### Matching the density of GeSnO4 (I4_1md) to a target value through the share of Ge replaced by Si

The share of Ge replaced by Si at which the density of GeSnO4 (I4_1md) reaches 5.941 g/cm³, within 0.040 g/cm³, is sought by calculations with rigid-ion Morse in LAMMPS. No settings other than 0, 25, 50, 75 and 100 % were considered in the runs.

The first calculation, at 0 %, results in 6.613 g/cm³. A value that is too high was obtained in the first run, which used the extreme setting. Only one side is therefore left, and 25 % is run next, giving 6.396 g/cm³. Linear estimation from the last two results gives about 77 %. At 75 %, the nearest setting available, 5.947 g/cm³ is obtained. This result lies within the tolerance, so no further runs are made.